At what pressure does the density of ZnCdO2 (P4/mmm) come to 7.78 g/cm³? A result within 0.03 g/cm³ is accepted, and each run is made with PBEsol in VASP. Only a limited set of settings is available for the calculations, namely 0, 3, 6 and 12 GPa.

The search is begun at 0 GPa, where 7.50 g/cm³ is found. It is known that pressure raises the density. With the current value too low, the setting is therefore moved to 6 GPa, and 7.77 g/cm³ is obtained. This value is accepted, as it lies within the tolerance of the target.